### Search among crystals that contain sodium for a specified volume per atom

We sought, among 12 crystals that contain sodium, a crystal with a volume per atom of 30.44 Å³, within 0.60 Å³. The volume per atom was calculated for one candidate at a time with PET-MAD-S 1.6 in UPET 0.3.1. The following table gives the known mean atomic mass for every candidate.

| candidate | mean atomic mass (u) |
|---|---|
| NaBi3 (P6_3/mmc) | 162.48 |
| NaAuSe (P4/nmm) | 99.64 |
| NaSbO3 (Pnma) | 38.55 |
| NaS (CsCl type) | 27.52 |
| Na2NiF6 (Fm-3m) | 24.30 |
| Na2LiSb3S6 (P2/m) | 50.88 |
| KNaPdH4 (I-4m2) | 24.65 |
| Na2LiS3 (Amm2) | 24.85 |
| Na3Bi (Fm-3m) | 69.49 |
| Na2In3Sn2Pb (Pmmm) | 104.38 |
| KNaAlIn (F-43m) | 50.97 |
| Na2Ga3 (I4/mmm) | 51.03 |

Earlier results for crystals that contain sodium show that those with a higher mean atomic mass mostly have a larger volume per atom, and this trend was used to guide the choice of candidates.

We began with KNaPdH4, obtaining a volume per atom of 16.14 Å³. The value lies below the target. The next candidate, Na2In3Sn2Pb, has a higher mean atomic mass of 104.38 u and yields 26.15 Å³. Since the result is too low, a candidate with a higher mean atomic mass was selected, namely NaBi3 (162.48 u), which gives 30.03 Å³. This is the crystal sought, identified after three runs.